### Search among sheets that contain bismuth for a crystal with a specified ionisation energy

Among 16 sheets that contain bismuth, the aim was to find one with an ionisation energy of 4.44 eV within 0.09 eV. The ionisation energy was calculated for one candidate at a time with PBE in CP2K 2026.2. Earlier calculations had given the band gap of every candidate. These values are collected in the following table.

```
candidate      band gap (eV)
YBiI6                   2.90
LaBiSe2O                0.95
Bi4Sb2Te9               0.66
LaBiI6                  2.97
Bi4Sb2S9                0.74
GeBiSbSe4               0.78
BiTeCl                  1.74
BiSb3Te2Se2S2           0.92
LaBiSeSO                0.92
BiSb3Te4SeS             0.68
BiSb3Se6                0.59
Bi2Sb2Te2SeS3           0.98
LuBiI6                  2.89
MnBiSbTe4               0.57
BiClO                   2.54
Bi3SbTe6                0.84
```

For sheets that contain bismuth, previous results indicated that a larger band gap was mostly accompanied by a higher ionisation energy. This trend was used to choose the next candidate.

1. For Bi2Sb2Te2SeS3, the first crystal calculated, the result was 6.28 eV.
2. The value was above the target. A crystal with a smaller band gap, BiSb3Se6 at 0.59 eV, was calculated next and yielded 5.60 eV.
3. Since the value exceeded the target, the next candidate had a smaller band gap. This was MnBiSbTe4 (0.57 eV), which gave 4.50 eV.

This value agreed with the target of 4.44 eV within the tolerance, and the crystal was taken as the one sought.